# The effective hole mass of crystals that contain oxygen compared with a target value

Using r2SCAN+rVV10 in VASP, we calculate the effective hole mass of 13 crystals that contain oxygen one by one until one reaches 1.38 mₑ, within 0.06 mₑ. All structures were first relaxed with PBEsol. Only then were the listed properties calculated, with a different method. The following table collects the band gap of the candidates from earlier calculations.

| candidate | structure | band gap (eV) |
|---|---|---|
| IClO | R-3 | 1.333 |
| HfTiSi2O8 | Imm2 | 2.287 |
| LuVO4 | I4_1/amd | 3.266 |
| SrWO4 | I4_1/a | 4.727 |
| AlGaBi2O6 | R3 | 3.387 |
| Si3SnO8 | Immm | 4.367 |
| TiTeO4 | Cmmm | 0.923 |
| GeSn3O8 | Immm | 1.692 |
| AuAsP2O7 | C2 | 2.362 |
| HfTiPb2O6 | P4mm | 2.831 |
| ZnIn2GeO6 | I4/m | 0.492 |
| ZrHfGe2O8 | I-4m2 | 4.968 |
| Ti2SiGeN4O2 | P1 | 2.839 |

Within crystals that contain oxygen, the effective hole mass has mostly been larger where the band gap is larger, according to earlier results. This rule, limited to crystals that contain oxygen, steers the choice of candidates.

1. The first calculation, for SrWO4, gives an effective hole mass of 2.45 mₑ.
2. The value is too high. A smaller band gap should help, so Ti2SiGeN4O2 (2.839 eV) is next. Its result is 1.82 mₑ.
3. A linear estimate through the last two results gives a band gap of about 1.520 eV. Next is GeSn3O8, with 1.692 eV, the closest among the remaining candidates. The result is 1.39 mₑ.

This crystal meets the target of 1.38 mₑ, and the search stops after three runs.